# Exercise: choosing from crystals that contain zirconium by band gap

We searched among 9 crystals that contain zirconium for one with a band gap of 3.175 eV, within 0.100 eV, calculating the band gap of one candidate at a time with LDA in Quantum ESPRESSO 7.5. We took the crystal structures as previously relaxed with r2SCAN+D3(BJ). We already had the mean atomic mass for all candidates, as shown in the table.

```
candidate          mean atomic mass (u)
ZrTeS2 (Pm)                          71
ZrPtAs2Cl2 (P2/m)                    85
ZrF4 (Ccce)                          33
ZrTiS4 (P-3m1)                       45
Zr2PtS6 (P-31m)                      63
ZrSe2 (P2_1/c)                       83
Zr3TeSe5 (P3m1)                      88
ZrMo2O8 (P-3m1)                      37
ZrBrN (Pmmn)                         62
```

For crystals that contain zirconium, earlier results indicated that a higher mean atomic mass mostly went with a smaller band gap. We used this to choose among the candidates.

Starting with ZrBrN, we found a band gap of 1.733 eV. Since the value was below the target, the search moved to a lower mean atomic mass with ZrTiS4, at 45 u, which gave 0.151 eV. The rule of thumb failed for ZrTiS4, whose result moved away from the target. Since mean atomic mass evidently did not settle the matter alone, we carried on. Since the value was below the target, the search moved to a lower mean atomic mass with ZrF4, at 33 u, which gave 5.532 eV. A straight line through the last two results put the target at a mean atomic mass of about 38 u. Of the remaining candidates, ZrMo2O8 came nearest, at 37 u, and gave 3.116 eV. With the value inside the tolerance around the target of 3.175 eV, this crystal was the answer, found after four runs.